## Screening of crystals that contain copper for a target density

Calculations with PBE in the unnamed code are used to find, among 14 crystals that contain copper, a crystal whose density equals 7.1 g/cm³ to within 0.3 g/cm³. Only one candidate is calculated at a time.

The candidates are listed below together with their mean atomic masses, which are known in advance.

| candidate | structure | mean atomic mass (u) |
|---|---|---|
| Zr5CuSn3 | P6_3/mcm | 97.31 |
| Zr2CuPt | P4/mmm | 110.27 |
| CoNi5CuPt | I2_12_12_1 | 76.38 |
| CuAsS | Pnma | 56.84 |
| Ti2GaCuSe6 | P4/mmm | 70.28 |
| ZnCdCu2O4 | Cm | 46.11 |
| Ca2CuI2Cl4 | I4/mmm | 59.92 |
| AlCuS2 | I-42d | 38.66 |
| CoCuSbP | P3m1 | 68.80 |
| NiCuF4 | Cmmm | 33.04 |
| GaCuS2 | P3m1 | 49.35 |
| MgCd2CuO4 | P3m1 | 47.08 |
| Co2NiCu11Pt2 | I4/mmm | 79.11 |
| Be4CdCu | F-43m | 35.33 |

Candidates were chosen with reference to earlier results for crystals that contain copper, which show that a higher mean atomic mass mostly goes with a higher density.

The calculation for CuAsS, chosen as the first candidate, gives 4.7 g/cm³. With the result below the target, Co2NiCu11Pt2 is selected next for its higher mean atomic mass of 79.11 u. This yields 10.7 g/cm³. Assuming a linear relation between the last two points, the target corresponds to a mean atomic mass of roughly 65.75 u. Among the candidates left, CoCuSbP is closest at 68.80 u, and it yields 7.1 g/cm³. This is within the tolerance of the target, 7.1 g/cm³, and this crystal is therefore identified as the one sought. The search ended after three runs.